The question addressed here is which of 13 crystals that contain nitrogen reaches a band gap of 1.7 eV, allowing a deviation of 0.2 eV. Candidates were calculated singly with r2SCAN+D3(BJ)-ATM in the unnamed code. All calculations start from structures relaxed with PBEsol.

For every candidate, the mean atomic mass is known beforehand and given below.

| candidate | mean atomic mass (u) |
|---|---|
| Zr3C2N (P6_3/mcm) | 52.0 |
| Sc3GaN4 (R-3m) | 32.6 |
| Y2ScGaN4 (R-3m) | 43.6 |
| MgSiN2 (Pna2_1) | 20.1 |
| YScGaInN4 (R3m) | 46.8 |
| Sc4AlInN6 (Pm) | 33.8 |
| HfSi4GeN8 (Pm) | 34.0 |
| Ca2VN3 (C2/c) | 28.9 |
| Al2GaN3 (Cmc2_1) | 27.6 |
| Zr3C2N (P6_322) | 52.0 |
| Ti2N (I4_1/amd) | 36.6 |
| AlN (wurtzite) | 20.5 |
| Nb2N (P-31m) | 66.6 |

Among crystals that contain nitrogen, a higher mean atomic mass has in earlier results mostly gone together with a smaller band gap, and the search makes use of this.

1. The first candidate is Zr3C2N (P6_3/mcm), whose band gap comes out as 0.0 eV.
2. The next candidate is Ti2N, selected for its lower mean atomic mass of 36.6 u, since the previous value was too low. Its result is 0.0 eV.
3. To raise the result, a candidate with a lower mean atomic mass is needed. AlN, at 20.5 u, gives 4.8 eV.
4. Linear estimate from the last two points: target at a mean atomic mass of about 30.9 u. Closest remaining candidate: Sc3GaN4, at 32.6 u. Result: 0.9 eV.
5. Linear estimate from the last two results: a mean atomic mass of about 30.1 u. The closest remaining candidate is Ca2VN3, at 28.9 u. It gives 2.0 eV.

The search ends here without a match. Going by the results so far and the rule that guided the search, the wanted crystal should have a mean atomic mass between 28.9 u and 32.6 u, but none of the untried candidates falls in that range. The closest result was that of Ca2VN3, at 2.0 eV.